Candidates: 9 films with (10-10) faces. Target electron affinity: 4.04 eV, within 0.07 eV. Method: LDA in SIESTA, one candidate at a time. All crystal structures come from an earlier relaxation with PBE. Earlier calculations give the band gap of each candidate:

| candidate | crystal structure | film | band gap (eV) |
|---|---|---|---|
| ZnSe(10-10) | wurtzite | 7.0 Å | 1.945 |
| SiC(10-10) | P6_3mc | 10.7 Å, H-capped | 2.516 |
| Sc2AlN3(10-10) | P-3m1 | 8.1 Å | 0.728 |
| GaAs(10-10) | wurtzite | 7.0 Å | 1.119 |
| HgTe(10-10) | P3_221 | 15.1 Å | 0.931 |
| MgO(10-10) | wurtzite | 8.6 Å | 2.760 |
| ZnS(10-10) | P6_3mc | 11.1 Å | 0.819 |
| Rb2SnF6(10-10) | P-3m1 | 5.4 Å | 5.101 |
| Zn3Cd3TeSe3S2(10-10) | P31m | 6.3 Å | 2.075 |

Earlier results for films with (10-10) faces show a trend. Those with a larger band gap mostly have a smaller electron affinity. This guides the choice.

The search starts with MgO(10-10). The result is 2.78 eV. The result falls short of the target. So the search moves to a smaller band gap, picking ZnS(10-10) (0.819 eV). The result is 4.33 eV. The linear estimate calls for a band gap near 1.182 eV. The closest remaining candidate is GaAs(10-10), with 1.119 eV. The result is 4.03 eV. This is the crystal sought. The search ends after three runs.